We look for a crystal among 9 crystals that contain germanium with a band gap of 3.6 eV. A deviation of up to 0.1 eV is accepted. Each candidate is calculated separately with GPAW at the MS2 level. The mean nearest-neighbour distance of every candidate is already known from earlier calculations. Here they are.

| candidate | structure | mean nearest-neighbour distance (Å) |
|---|---|---|
| Si5Ge3C4 | Pm | 1.9254 |
| Si5Ge3Sn4 | Cm | 2.4722 |
| GeO2 | P3_121 | 1.7664 |
| NbRhGe | half-Heusler | 2.5628 |
| BaScGeH | P-6m2 | 2.5370 |
| ZrGeO4 | P-4m2 | 1.9468 |
| SiGeO4 | F-43m | 1.6339 |
| GePb | zinc blende | 2.7247 |
| HfGeO4 | P-4m2 | 1.9473 |

Earlier results for crystals that contain germanium show a trend. Those with a larger mean nearest-neighbour distance mostly have a smaller band gap. We use this to guide the choice.

The first candidate is Si5Ge3C4. Its band gap comes out as 0.0 eV. Since the value is too low, we look for a smaller mean nearest-neighbour distance. SiGeO4 has 1.6339 Å. It gives 4.5 eV. The last two results suggest, by a straight line, a mean nearest-neighbour distance of about 1.6922 Å. Among those left, GeO2 is nearest with 1.7664 Å. It yields 3.6 eV. This crystal matches the target within the tolerance. The search is done.